Exercise: which of 15 crystals that contain lead has a minimum direct gap of 0.798 eV, within 0.100 eV? The minimum direct gap is calculated with vdW-DF-cx in SIESTA 5.4.2, one candidate at a time.

For every candidate we already know the mean atomic mass. The table gives it.

| candidate | structure | mean atomic mass (u) |
|---|---|---|
| SnPbO3 | P4mm | 74.8 |
| Ba2HfPbO6 | P4/mmm | 75.6 |
| ZnPbSeS | R3m | 95.9 |
| Hg2Pb3S5 | C2/m | 118.3 |
| ZrTi2Pb3O9 | P-3m1 | 63.5 |
| ZrSnPb2O6 | Pmm2 | 72.0 |
| HfPbO3 | cubic perovskite | 86.7 |
| PbZrO3 | Pnma | 69.3 |
| Ge2PbTe3 | Immm | 122.5 |
| PbS | rock salt | 119.6 |
| PbSnS2 | P4mm | 97.5 |
| SnPbO3 | Amm2 | 74.8 |
| CsPbF3 | Amm2 | 79.4 |
| Ba2TiPbO6 | P4/mmm | 62.6 |
| CsPbF3 | I4/mcm | 79.4 |

Among crystals that contain lead, a higher mean atomic mass mostly goes with a smaller minimum direct gap. This is known from earlier results, and it guides our choice. The search begins with CsPbF3 (Amm2), which gives 3.099 eV. The value exceeds the target. Next is Ge2PbTe3, with a higher mean atomic mass, namely 122.5 u. The calculation gives 0.547 eV. By a linear estimate, the target needs a mean atomic mass of about 118.3 u. The nearest crystal left is Hg2Pb3S5, with 118.3 u. Its value is 0.758 eV. This crystal is the one we were looking for.